This section seeks the strain along [0001] under uniaxial stress that brings the minimum direct gap of Si9Ge5 (R3m) to 0.831 eV, within 0.002 eV. The calculations are done with PBE in VASP 6.6.1. Only the settings -1.5, -0.75, 0, +0.75 and +1.5 % were available for the runs.

Starting at 0 %, the calculation gives 0.814 eV. The value is too low. Which way to move is not yet known from one run, so +1.5 % is tried next and gives 0.832 eV. With this value inside the tolerance, the search is complete after two runs.